# Screening of crystals that contain lutetium for a target value of band gap

This search concerns 10 crystals that contain lutetium, of which one with a band gap within 0.20 eV of 4.31 eV is to be found. Each candidate is evaluated separately in Quantum ESPRESSO 7.5 with PBE. The crystal structures used here had previously been relaxed with PBEsol. The candidates and their previously known mean atomic masses are as follows.

```
candidate           mean atomic mass (u)
Lu2AsPO8 (I-4m2)                   48.65
LaLu2YO6 (P4/mmm)                  67.38
LuW6Sn6 (P6/mmm)                  153.10
LuN (rock salt)                    94.49
LuYO3 (P2_1/m)                     62.37
LuTlS2 (R-3m)                     110.87
LuYSi2O7 (C2)                      39.28
Lu2ScAlO6 (P4/mmm)                 51.79
LuSbAs (C2)                       123.88
LuNbO4 (P-4m2)                     55.31
```

For crystals that contain lutetium, earlier results indicate that the band gap is mostly smaller where the mean atomic mass is higher. The candidates are chosen on this basis.

A first calculation for LuW6Sn6 gave a band gap of 0.00 eV. Being below the target, the result points to a lower mean atomic mass. For LaLu2YO6 (mean atomic mass 67.38 u), the calculation gave 2.06 eV. To bring the value up, the next pick had a lower mean atomic mass. It was LuYSi2O7, whose mean atomic mass was 39.28 u, and the result was 5.03 eV. A straight line through the last two results put the target at a mean atomic mass of about 46.09 u. Of the remaining candidates, Lu2AsPO8 came nearest (48.65 u) and gave 4.28 eV. The target of 4.31 eV is thereby met within the tolerance, and this crystal is identified as the one sought.